The question is at which strain along [111] under uniaxial stress the volume per atom of MgO (rock salt) reaches 9.376 Å³, within 0.008 Å³. We answer it with r2SCAN calculations in VASP 6.6.1. Any run has to use one of 0, +0.75, +1.5 and +2.25 %. Settings in between are not available.

The first run, at 0 %, gives 9.227 Å³. So far the result is too low. The physics helps here: stretching a crystal usually gives it more volume. Following that, we run +0.75 % and obtain 9.277 Å³.

Fit a straight line to the last two results and the target lands at roughly +2.24 %. At +2.25 %, the nearest setting, we get 9.380 Å³. This is close enough to 9.376 Å³, within the tolerance. The search ends after three runs.